# Finding the pressure that gives ZnSiN2 (R3m) the wanted band gap

Goal: find the pressure at which the band gap of ZnSiN2 (R3m) is 1.282 eV, give or take 0.010 eV. The calculations are done with r2SCAN in the unnamed plane-wave code. The available settings are 0, 5, 10 and 15 GPa, and no others can be run.

We start at 0 GPa and get 1.157 eV. The first run already used the setting at one end of the range, and the result came out too low. That leaves only the settings on one side, so the next run uses 10 GPa, which gives 1.393 eV. From a straight line through the last two points, the target should be at roughly 5.3 GPa. At 5 GPa, the nearest setting, we get 1.279 eV. That lands within the tolerance, so we are done after three runs.